## Finding the share of Si replaced by Ge that sets the refractive index of SiO2 (rutile)

At which share of Si replaced by Ge does the refractive index of SiO2 (rutile) reach 2.071, within 0.010? We answer this with PBEsol calculations in VASP 6.6.1. The search is limited to 0, 25, 50, 75 and 100 %. Runs at other settings are not possible.

First run: 0 %, giving 1.862.

The first run used an end setting and gave a value that was too low. Only settings on one side remain. The next is 50 %, which gives 1.968.

A straight line through the last two points gives about 99 %. The nearest available setting is 100 %. It yields 2.098.

At 50 % and 100 % the value is on opposite sides of the target. A run at 75 % gives 2.030.

The search ends without a match. The target of 2.071 falls between the results for 75 % and 100 %, but both miss the tolerance. 100 % comes closest, at 2.098. Linear interpolation gives about 90 % for the target.